At which pressure does the minimum direct gap of CaMg2HgO4 (R3m) reach 1.53 eV, within 0.02 eV? PBE+D3(BJ) calculations in VASP are used to find out. Runs are available only at 0, 5, 10, 15 and 20 GPa.

A first calculation at 0 GPa yields 1.43 eV.

A run at one limit of the range gave a value that is too low. The search can only move inward from there. Next comes 5 GPa, with a result of 1.54 eV.

The result matches the target of 1.53 eV within the tolerance, so the search stops after two runs.